Target: a volume per atom of 15.39 Å³, within 0.70 Å³. Candidates: 12 crystals of space group P3m1. Method: AM05 in SIESTA, one crystal per run. The candidates and their known mean atomic mass are listed below.

```
candidate  mean atomic mass (u)
AlBN2                      16.5
Ga3InAsN3                  55.1
InBN2                      38.4
ZnCdO2                     52.4
NbMoCN                     53.7
ZnCdSe2                    83.9
La5ScO9                    58.9
MgBeO2                     16.3
ZrMoN2                     53.8
Zn4Se3S                    66.3
GaBN2                      27.1
Ga2SbAs                    84.0
```

For crystals of space group P3m1, previous results indicate that the volume per atom mostly rises with the mean atomic mass: a higher mean atomic mass tends to mean a larger volume per atom. The choice of candidate follows this trend. Starting with NbMoCN, we obtain 10.52 Å³. Since the value is too low, the next choice is Zn4Se3S, whose mean atomic mass of 66.3 u is higher. It yields 22.29 Å³. According to a straight line through the two most recent results, the target corresponds to a mean atomic mass of about 58.9 u. The candidate closest to this value is La5ScO9, with 58.9 u, and it produces 15.33 Å³. This is close enough to the target, and the search among the candidates ends here after three runs.